Which of 12 crystals that contain cadmium has a formation energy of −0.54 eV/atom, within 0.05 eV/atom? The formation energy is calculated with PBEsol in VASP, one candidate at a time. The candidates and their volumes per atom, as obtained in earlier calculations, are as follows.

| candidate | structure | volume per atom (Å³) |
|---|---|---|
| Mg3CdH5F3 | Amm2 | 10.94 |
| ZnCd5Te3Se3 | Cm | 30.09 |
| Li4CdP2 | R-3m | 18.66 |
| ZnCdSi2As4 | I-4 | 22.56 |
| TlCdSbS | R3m | 30.79 |
| Cd2SiSnAs4 | Aem2 | 25.94 |
| MgZn8CdO10 | P3m1 | 12.25 |
| CdPbTeS | R3m | 26.16 |
| Zn3Cd3Se2S4 | P3m1 | 23.08 |
| Cd2P3Cl | C2/c | 21.95 |
| CdCuAgSiTe4 | I-4 | 28.88 |
| Zn3CdTeSeS2 | Cm | 23.44 |

Earlier results for crystals that contain cadmium show that those with a larger volume per atom mostly have a higher formation energy. This guides the choice of candidates. Candidate 1, TlCdSbS, yields −0.11 eV/atom. Above target, so the search moves to Cd2SiSnAs4, with a smaller volume per atom (25.94 Å³), and obtains −0.07 eV/atom. Contrary to the rule of thumb, Cd2SiSnAs4 lies further from the target than the previous candidate. The volume per atom evidently does not decide the outcome alone, and the search goes on. Since the value is above the target, the next candidate has a smaller volume per atom: Cd2P3Cl at 21.95 Å³, giving −0.36 eV/atom. Joining the last two results by a straight line gives a volume per atom of roughly 19.47 Å³. Among those left, Li4CdP2 is nearest at 18.66 Å³. It yields −0.51 eV/atom. The search therefore ends: this is the crystal sought.